Here the question is which of 12 crystals of space group Cmmm that contain oxygen gives a transverse speed of sound of 3.684 km/s. A deviation of 0.070 km/s is allowed. The transverse speed of sound is calculated candidate by candidate, using PET-OMAD-S in UPET 0.3.1. Each candidate's volume per atom comes from an earlier calculation. The table gathers these values.

```
candidate    volume per atom (Å³)
V4C3O                         8.8
Bi4TeSeO4                    19.1
Hf4C3O                       12.1
WMo2O9                       15.0
TiSi3O8                       8.5
ScWO4                        11.5
WSi3O8                        8.8
NbWO4                        11.3
Zr4C3O                       12.5
ZrSiO4                       10.3
Sr3Ca3V4O14                  11.6
HfSi2SnO8                    10.0
```

The choice is guided by earlier results. In crystals of space group Cmmm that contain oxygen, the volume per atom and the transverse speed of sound mostly move in opposite directions. A larger volume per atom points to a lower transverse speed of sound.

1. The first candidate is Hf4C3O. Its transverse speed of sound comes out at 3.377 km/s.
2. That is too low. So the next crystal should have a smaller volume per atom. The choice is NbWO4, with a volume per atom of 11.3 Å³. It gives 3.711 km/s.

The search ends here. This crystal is the one sought.